Which strain along [100] under uniaxial stress gives GaInP2 (Pmn2_1) a transverse strain of 0.48 %, within 0.05 %? Calculations with PBEsol in VASP 6.6.1 settle this. We can run the calculations only at -2, -1, +1 and +2 %.

We start at -1 % and get 0.25 %. So far the result is too low. We know that a crystal that is stretched in one direction usually shrinks across it, so the next run uses -2 % and gives 0.49 %.

That is close enough to the target of 0.48 %, and the search ends. To hit 0.48 % exactly, interpolation between the runs points to about -1.96 %.